For Mg2SeS (P-4m2), the strain along [100] under uniaxial stress is sought that yields a mean nearest-neighbour distance of 2.479 Å, with a tolerance of 0.001 Å. Answers are obtained from mBEEF calculations carried out with VASP. The set of settings at which runs were possible comprises -3, -2, -1 and 0 % and no others.

We begin at −3 %, which gives 2.475 Å. The current value is too low. As stretching a crystal usually moves its atoms apart, the appropriate next setting is −1 %, for which the calculation returned 2.483 Å.

The straight line through the preceding two runs meets the target at roughly −2.0 %. At the nearest available setting, −2 %, the result is 2.479 Å. This meets the target: at −2 %, the value is 2.479 Å, after three runs in total.

The table below lists each of the runs discussed, in the order of execution.

```
strain (%),mean nearest-neighbour distance (Å)
-3,2.475
-1,2.483
-2,2.479
```